At which strain along [1-100] under uniaxial stress does the density of WMo2C3 (P-6m2) come to 10.89 g/cm³? We accept results within 0.01 g/cm³. The calculations use r2SCAN in VASP 6.6.1. The runs are limited to -2, -1, 0, +1 and +2 %.

We begin with a run at 0 %. It gives 10.95 g/cm³. The value so far is too high. We know that stretching a crystal usually lowers its density. So the next run used +2 %. It gave 10.82 g/cm³.

We draw a straight line through the last two results. It meets the target at about +0.9 %. So we run at +1 %, the closest available setting, and get 10.89 g/cm³. This is within the tolerance, and the search is finished.